The task is to find, among 11 crystals that contain lithium, one with a Debye temperature of 342.5 K, within 20.0 K. Candidates are calculated one by one with PBE in VASP. Earlier calculations give the volume per atom for each candidate. The values are listed below.

```
candidate,volume per atom (Å³)
Na3LiBr4 (P-43m),33.3
Li2HfWO6 (R3),10.9
Li2HfN2 (P-3m1),10.0
Li2AgBi (Cmcm),21.8
Na2LiGa3Se3S3 (P31m),20.1
Li3LaBiP (P3m1),21.1
LiTaO3 (R3c),10.8
Li3NbS4 (P-43m),28.2
Li2LaPb (Heusler),22.6
LiPSe2 (P4/mmm),18.3
LiAlC (P6_3/mmc),12.1
```

Earlier results for crystals that contain lithium show that a larger volume per atom mostly goes with a lower Debye temperature. This guides the choice among these candidates.

1. For the first candidate, Li2LaPb, the Debye temperature is 225.1 K.
2. This is too low. The next candidate should have a smaller volume per atom. LiPSe2, at 18.3 Å³, gives 355.8 K.

This crystal is the one we were looking for. The search ends after two runs.